An effective electron mass of 0.307 mₑ is wanted, within 0.010 mₑ. The candidates are 14 crystals that contain sodium. Each is calculated in turn, with PBEsol in VASP.

Earlier calculations give the following values of band gap for the candidates.

| candidate | band gap (eV) |
|---|---|
| CsNaPb2Cl6 (P4/mmm) | 1.87 |
| NaTlH2O2 (Pm) | 1.88 |
| NaCa2LiSi2H2O8 (P1) | 4.75 |
| KNaIn2Te4 (I422) | 0.74 |
| NaLi2Sb (Heusler) | 0.67 |
| Na5InSe2S2 (P2_1) | 1.69 |
| Na2Li2TeO (R-3m) | 0.61 |
| NaLi3S6 (Cm) | 0.89 |
| CsRbNaYCl6 (F-43m) | 5.06 |
| Na6AsPO8 (P23) | 3.34 |
| Na2SO4 (Cmcm) | 5.07 |
| Ba4NaBi3O (I4/mcm) | 0.31 |
| Na2HgSnSe3S (Cm) | 0.30 |
| Na4HgP2 (R-3m) | 0.92 |

Among crystals that contain sodium, a larger band gap has mostly been found together with a larger effective electron mass. The choice of candidates is guided by this. The first candidate is Na2HgSnSe3S. Its effective electron mass comes out as 0.127 mₑ. Too low a value is found. Next comes Na5InSe2S2, whose band gap is larger, at 1.69 eV. The result is 0.233 mₑ. The value is too low. The next candidate, NaTlH2O2, has a larger band gap (1.88 eV). For it, 0.586 mₑ is obtained. Too high a value is found. Next comes CsNaPb2Cl6, whose band gap is smaller, at 1.87 eV. The result is 0.268 mₑ. Among the untried candidates, none has a band gap between 1.87 eV and 1.88 eV. This interval is where the wanted crystal is expected, given the results so far and the search rule. The search is therefore ended without a hit. The closest value was 0.268 mₑ, for CsNaPb2Cl6.